This section identifies a crystal among 10 crystals of three elements whose refractive index at 193 nm equals 1.958 within 0.060. Each candidate is calculated in turn with PBEsol in VASP. Earlier calculations provide the band gap of each candidate, listed in the following table.

```
candidate,structure,band gap (eV)
AlCuTe2,R3m,0.0
ZnCuS2,P3m1,0.0
CaWO4,I4_1/a,4.0
HgPbSe,P4/nmm,0.0
Ca3SiO,Pm-3m,0.0
InCuSe2,P-4m2,0.0
YCuS2,P-4m2,1.2
Be8S7O,Imm2,2.6
TiPbS3,cubic perovskite,0.0
CdGeP2,P-4m2,0.0
```

Earlier results for crystals of three elements show that those with a larger band gap mostly have a higher refractive index at 193 nm, and this guides the choice of candidates.

The search begins with TiPbS3, which yields 0.888.

This is too low, so we turn to a crystal with a larger band gap: YCuS2, with a band gap of 1.2 eV, gives 2.007.

This crystal is therefore the one we look for, and the search ends.